This workflow searches 8 crystals of three elements for one whose electronic permittivity equals 3.94 to within 0.04, calculating candidates one after another with GAM in VASP.

Each candidate's band gap has been calculated before, and the table below summarizes these results.

```
candidate  structure  band gap (eV)
AlAgO2      P6_3/mmc            1.5
CuPN2          I-42d            2.2
Mg6Se5S         C2/m            1.9
SrCa2Se3       P-3m1            2.3
AgPN2          I-42d            2.1
NaPN2          I-42d            4.9
SrCa2Te3       P-3m1            1.8
AlCuS2      P6_3/mmc            1.9
```

The choice is guided by earlier results for crystals of three elements, where the electronic permittivity is mostly lower when the band gap is larger.

The first calculation, for AlAgO2, yields 5.29.

Since the result lies above the target, a crystal with a larger band gap is taken next: SrCa2Se3, at 2.3 eV, which gives 5.22.

This is too high, so the next candidate should have a larger band gap. The choice is NaPN2, whose band gap is 4.9 eV, and it gives 3.91.

This crystal is therefore the one the search was looking for, and the search ends after three runs.